For WMoSe2S2 (Pm), the question was which biaxial strain in the (001) plane would bring the volume per atom to 19.2 Å³, within 0.1 Å³. Runs with PBE+D3(BJ) in the unnamed plane-wave code were made to settle it. Calculations were limited to the settings -1, 0, +1 and +2 %.

We began at 0 % and obtained 18.6 Å³.

Given a value that was too low, and given that stretching a crystal usually gives it more volume, the search moved to +1 %. The calculation returned 18.9 Å³.

From the last two runs, a linear estimate put the target at about +2.0 %. The nearest setting we could use was +2 %. It gave 19.2 Å³.

The value was within the tolerance of the target, which ended the search.